The aim is to identify which of 15 crystals of space group Pm-3m that contain oxygen has a longitudinal speed of sound of 7.21 km/s within 0.10 km/s. Candidates are calculated one after another with PET-OMAD-S in UPET 0.3.1. The candidates are listed below together with their mean atomic mass, which is known beforehand.

```
candidate  mean atomic mass (u)
Sr4SeO3                      60
MgZn3O4                      36
CaZn3O4                      38
Sr3PbO                       97
Ca4SO3                       30
SrCa3O4                      34
Sc3GaO                       44
Na8S3O                       25
Ca4Se3O                      52
Mg3ZnO4                      25
NbO                          54
Ca4SeO3                      36
Mg4SeO3                      28
Mg3CdO4                      31
TaO                          98
```

Candidates are selected using a trend found in earlier results for crystals of space group Pm-3m that contain oxygen: those with a higher mean atomic mass mostly have a lower longitudinal speed of sound.

The search starts with Mg3CdO4, which gives 7.46 km/s.

A higher mean atomic mass is sought in the next candidate because the last result lies above the target. This leads to Ca4SeO3, with 36 u, which gives 6.73 km/s.

A linear estimate from the last two results places the target near a mean atomic mass of 33 u. The closest remaining candidate is SrCa3O4, at 34 u, which yields 7.16 km/s.

The target is thereby met within the tolerance, and this crystal is taken as the one looked for.